**A set density of states near the Fermi level sought among films with (10-10) faces that contain aluminium**

Goal: among 10 films with (10-10) faces that contain aluminium, a crystal with a density of states near the Fermi level of 1.062 states/eV per atom (within 0.030 states/eV per atom). Each candidate was run singly with PBEsol in Quantum ESPRESSO.

Earlier calculations had given the mean nearest-neighbour distance for every candidate. These values are listed below.

| candidate | crystal structure | film | mean nearest-neighbour distance (Å) |
|---|---|---|---|
| Zr2AlN(10-10) | P6_3/mmc | 8.4 Å | 2.354 |
| LiSc5Al3(10-10) | – | 13 Å, Li at the surface | 2.837 |
| TiNbAlC(10-10) | P-3m1 | 8.0 Å | 2.254 |
| Ti4Al2CN(10-10) | P-3m1 | 7.8 Å | 2.210 |
| Al3Pt2(10-10) | P-3m1 | 7.3 Å | 2.467 |
| Al6Co2NiRu3(10-10) | P-3m1 | 3.6 Å | 2.391 |
| Al3Cu(10-10) | P-3m1 | 7.3 Å | 2.540 |
| Sc5ZrAl3(10-10) | – | 13 Å, Zr at the surface | 2.841 |
| Ti2NbAl3(10-10) | P-3m1 | 3.9 Å | 2.669 |
| Sc2Al(10-10) | – | 13 Å, Sc at the surface | 2.848 |

Previous results for films with (10-10) faces that contain aluminium had shown that the density of states near the Fermi level was mostly higher where the mean nearest-neighbour distance was larger. This was used to pick candidates.

Started with Al3Pt2(10-10), which gave 0.265 states/eV per atom. Below target, so the search went to Sc5ZrAl3(10-10), whose mean nearest-neighbour distance of 2.841 Å is larger. Result: 1.286 states/eV per atom. Since the value was too high, the next candidate needed a smaller mean nearest-neighbour distance. Ti2NbAl3(10-10), at 2.669 Å, was run and gave 1.060 states/eV per atom. Its result lay within the tolerance, so this was the crystal looked for. The search ended after three runs.